This workflow looks for the biaxial strain in the (11-20) plane that brings the mean nearest-neighbour distance of GePb (wurtzite) to 2.7420 Å, allowing a deviation of 0.0010 Å, and answers the question with PBEsol calculations in Quantum ESPRESSO. Calculations are limited to a fixed set of settings, namely -0.75, 0, +0.75 and +1.5 %.

The initial run is made at 0 % and returns 2.7294 Å.

The value obtained so far is too low. Because stretching a crystal usually moves its atoms apart, the search moves to +1.5 %, which gives 2.7413 Å. After two runs, the setting +1.5 % gives 2.7413 Å, close enough to 2.7420 Å to end the search.